Finding a crystal with a given Fermi velocity among crystals that contain gold

The question was which of 9 crystals that contain gold has a Fermi velocity of 3.729 ×10⁵ m/s, within 0.300 ×10⁵ m/s. The Fermi velocity was calculated with r2SCAN-L in VASP, for one candidate at a time.

Earlier calculations have already provided the volume per atom of every candidate. These values are listed here:

| candidate | volume per atom (Å³) |
|---|---|
| AlAu2 (I4/mmm) | 16.74 |
| AuSi (NiAs type) | 18.41 |
| MgScAu2 (Heusler) | 18.58 |
| AuSn (NiAs type) | 23.69 |
| AuPb (NiAs type) | 26.27 |
| AuRh3 (Cmmm) | 14.98 |
| AuPt3 (Cmmm) | 16.22 |
| MnCoAuGe (F-43m) | 15.05 |
| AuPd3 (Cmmm) | 15.96 |

In the search, use was made of earlier results for crystals that contain gold, which show that a higher Fermi velocity is mostly found together with a larger volume per atom.

The first calculation was done for AuPd3 and gave a Fermi velocity of 2.588 ×10⁵ m/s.

Too low, so the search moved to a larger volume per atom, choosing AuPt3 at 16.22 Å³. It gave 3.755 ×10⁵ m/s.

With this value the target of 3.729 ×10⁵ m/s is reached within the tolerance, and this crystal was taken as the answer after two runs.